# Which strain along [010] under uniaxial stress gives ZnCd5Se5S (Cm) the wanted volume per atom

The target was a volume per atom of 28.29 Å³ for ZnCd5Se5S (Cm), within 0.02 Å³, reached by varying the strain along [010] under uniaxial stress. The calculations used PBE in VASP. Runs were possible only at -1.2, 0, +1.2 and +2.4 %.

At 0 %, the first run gave 28.08 Å³. It is known that stretching a crystal usually gives it more volume. Because the current value was too low, +2.4 % was chosen next. It gave 28.29 Å³. The tolerance was met at this point, and the search for 28.29 Å³ was complete.